**A worked example: screening crystals that contain antimony by minimum direct gap**

Here we search among 10 crystals that contain antimony for a minimum direct gap of 0.25 eV. A result within 0.05 eV counts as a match. We calculate the candidates one after another with PBEsol in GPAW. The following table gives one value per candidate: its volume per atom, as found in earlier calculations.

| candidate | structure | volume per atom (Å³) |
|---|---|---|
| BaHfSb2O8 | P-3m1 | 17.77 |
| B3SbAs2 | I-4m2 | 14.93 |
| Al2BSbAs2 | I-4m2 | 21.45 |
| SrCdSbF | P4/nmm | 22.89 |
| TlSbI4 | Cmmm | 44.30 |
| IrSbS | P2_13 | 18.15 |
| CaLiSb | P4/nmm | 24.38 |
| KNa2Sb | Heusler | 28.24 |
| AlGa3Sb4 | P-4m2 | 28.68 |
| Al2GaIn3Sb6 | P-4m2 | 31.44 |

Earlier calculations on crystals that contain antimony show a trend that guides our choice: crystals of this kind with a larger volume per atom mostly have a smaller minimum direct gap.

To begin, we calculate CaLiSb and obtain a minimum direct gap of 0.79 eV.

Since the value exceeds the target, the next candidate should have a larger volume per atom. The calculation for Al2GaIn3Sb6, whose volume per atom is 31.44 Å³, gives 0.26 eV.

Because this result is within the tolerance, this crystal is the one we were looking for.